This record covers a search among 10 sheets that contain tantalum for a work function of 5.308 eV within 0.020 eV. The work function of each candidate was calculated individually, using rVV10 in the unnamed plane-wave code.

Earlier calculations had given the following values of mean nearest-neighbour distance for the candidates.

| candidate | form | mean nearest-neighbour distance (Å) |
|---|---|---|
| Ta3NbS8 | 3 layers | 2.4973 |
| TaMo4Se10 | single layer | 2.5725 |
| Ti2TaSe6 | single layer | 2.5872 |
| Ta5Te2 | 2 layers | 2.9100 |
| Hf3TaSe6S2 | single layer | 2.6151 |
| TaWMoS6 | single layer | 2.4437 |
| TaMo3Se8 | 2 layers | 2.5754 |
| HfTaNb2S8 | single layer | 2.4982 |
| TaSnTe4 | single layer | 2.8620 |
| TaS2 | 2 layers | 2.4977 |

The choice was guided by earlier results for sheets that contain tantalum, among which a larger mean nearest-neighbour distance mostly went with a smaller work function.

The first candidate was Hf3TaSe6S2, with a work function of 5.081 eV. To bring the value up, a smaller mean nearest-neighbour distance was needed. TaMo4Se10, at 2.5725 Å, was calculated and returned 5.521 eV. By linear estimate, the target corresponded to a mean nearest-neighbour distance of about 2.5931 Å. Ti2TaSe6 was the closest remaining match at 2.5872 Å and gave 5.146 eV. Since the value fell short of the target, TaMo3Se8 was chosen for its smaller mean nearest-neighbour distance of 2.5754 Å. The result was 5.475 eV. Result: no crystal found. The rule used for the search, together with the results obtained, indicated a mean nearest-neighbour distance between 2.5754 Å and 2.5872 Å. None of the candidates not yet tried lay within those limits. The closest was Ti2TaSe6, at 5.146 eV. In total, four runs were made.